Using PBEsol in the unnamed code, I searched for the pressure at which CuPd2Sn (P4/mmm) has a maximum zone-centre phonon frequency without LO shift of 208 cm⁻¹, within 1 cm⁻¹. Calculations are possible at 0, 2, 4 and 6 GPa only, and at no other setting.

My first run was at 4 GPa, and the result is 220 cm⁻¹.

Since the result is too high and one run cannot show the direction, I ran a second calculation at 0 GPa. The result is 208 cm⁻¹. That result lies close enough to the target of 208 cm⁻¹, and the search stops after two runs.